Finding the thickness of a film with (11-20) faces at which ZrTiN2 (P-6m2) has the desired mean nearest-neighbour distance

The aim is to find the thickness of a film with (11-20) faces at which the mean nearest-neighbour distance of ZrTiN2 (P-6m2) comes to 2.1236 Å, within 0.0030 Å. Calculations with SevenNet-0 in SevenNet are used for this. The runs are restricted to the settings 4.6, 6.1, 7.6 and 9.1 Å. Intermediate values cannot be computed.

The search begins at 4.6 Å, with a result of 2.0590 Å. Since the first run was made at an extreme setting and returned a value that was too low, the search can continue in one direction only. The next run used 7.6 Å and gave 2.1099 Å. Moving in the same direction, the next run is made at 9.1 Å, since the last step fell short. The result is 2.1230 Å. This is within the tolerance, and the search ends here.